# A search of crystals of three elements for a chosen Debye temperature

The aim is to identify, among 9 crystals of three elements, a crystal with a Debye temperature of 328.78 K within 6.00 K, calculating the Debye temperature of one candidate after another with PET-OMat-S in UPET.

For each candidate, the table gives the mean atomic mass, which is known in advance.

| candidate | structure | mean atomic mass (u) |
|---|---|---|
| K2SiF6 | Fm-3m | 24 |
| AlCu2Pt | R-3m | 87 |
| Ti3Cu2Mo | P4/mmm | 61 |
| Fe2CoPd | Pmmm | 69 |
| CoAgAu2 | C2/m | 140 |
| ZnHgSe2 | P3m1 | 106 |
| In4SbAs3 | Pmm2 | 101 |
| Al4PN3 | Pm | 23 |
| CoNiPt2 | P3m1 | 127 |

For crystals of three elements, earlier calculations indicate that where the mean atomic mass is higher, the Debye temperature is mostly lower. This trend steers the search. The first candidate is ZnHgSe2, with a calculated Debye temperature of 188.61 K. To bring the result up, a crystal with a lower mean atomic mass is needed, and Ti3Cu2Mo, with a mean atomic mass of 61 u, gives 324.42 K. This result lies within the tolerance, and the crystal is the one sought.